Crystals of three elements screened for a target electronic permittivity

The question addressed here is which of 16 crystals of three elements reaches an electronic permittivity of 1.6, with a tolerance of 0.2. It is answered by calculating the electronic permittivity with PBEsol in Quantum ESPRESSO 7.5, candidate by candidate. The band gap of each candidate is known from earlier calculations and is listed below.

| candidate | structure | band gap (eV) |
|---|---|---|
| ScAlAs2 | P3m1 | 1.5 |
| PbTiO3 | Amm2 | 1.9 |
| YAuO2 | P6_3/mmc | 2.6 |
| Rb4I3Br | Pm-3m | 3.9 |
| NaPF6 | Fm-3m | 7.2 |
| Ba3SrCl8 | Pm-3m | 5.0 |
| Li4BrCl3 | Pm-3m | 5.9 |
| LiAgCl2 | P4/mmm | 1.2 |
| YScN2 | P-4m2 | 1.7 |
| KAgO2 | Cmcm | 1.1 |
| Ag2SiF6 | Fm-3m | 2.2 |
| Li2CN2 | I4/mmm | 3.6 |
| Al3NO3 | R-3m | 4.1 |
| Sc2SO2 | P6_3/mmc | 1.9 |
| SiGeO4 | I-4m2 | 3.4 |
| BaTiO3 | cubic perovskite | 1.8 |

Earlier results for crystals of three elements show that those with a larger band gap mostly have a lower electronic permittivity. This trend guides the choice of the next candidate.

PbTiO3 is taken as the starting candidate, and its electronic permittivity is found to be 7.5. With the value too high, NaPF6 is chosen next for its larger band gap of 7.2 eV. The calculation returns 1.7. This lies within the tolerance around the target of 1.6, so this crystal is the one sought. The search required two runs.